Screening crystals of space group P4/mmm for a target formation energy

Calculations with SevenNet-l3i5 in SevenNet, done for one candidate at a time, are used to find which of 12 crystals of space group P4/mmm has a formation energy of -3.1438 eV/atom, within 0.1000 eV/atom.

Known values of mean nearest-neighbour distance, from earlier calculations, are collected in the table below for all candidates.

```
candidate   mean nearest-neighbour distance (Å)
CaHfSO2                                  2.3179
Sr2CaTi3O9                               2.1179
Na4SeS                                   2.8862
CdPd                                     2.8643
NbCo2Rh                                  2.6216
NaLaSn2O6                                2.1956
SrCaSn2Se6                               2.8350
TiNbCN                                   2.1862
RuSnPb2O6                                2.1799
YNbPb2O6                                 2.2193
K2TaNbS6                                 2.6323
FeCo6Pt                                  2.4715
```

Guiding the choice is a trend seen in earlier results for crystals of space group P4/mmm: a larger mean nearest-neighbour distance mostly goes with a higher formation energy.

1. Starting with FeCo6Pt, the calculation gives -0.0540 eV/atom.
2. With the value above the target, Sr2CaTi3O9 is tried next for its smaller mean nearest-neighbour distance of 2.1179 Å. The result is -3.1235 eV/atom.

The target of -3.1438 eV/atom is met within the tolerance by this crystal, and no further candidates are needed.